## Finding the share of Ge replaced by C that gives Si4Ge5Sn (Imm2) a wanted lattice parameter b

The aim is to find the share of Ge replaced by C at which Si4Ge5Sn (Imm2) has a lattice parameter b of 18.91 Å, to within 0.20 Å. Runs are made with GFN1-xTB in tblite. Possible runs are restricted to the settings 0, 40, 60 and 100 %.

At 60 % the result is 17.75 Å. The result lies below the target. To find the direction, a second point is calculated at 0 %. It gives 20.38 Å. From the last two results, a straight line meets the target at roughly 34 %. The run at 40 %, the closest available, gives 19.00 Å. This is within the tolerance, so the search stops here.

The table below lists all runs described above, in the order in which they were made.

| share replaced (%) | b (Å) |
|---|---|
| 60 | 17.75 |
| 0 | 20.38 |
| 40 | 19.00 |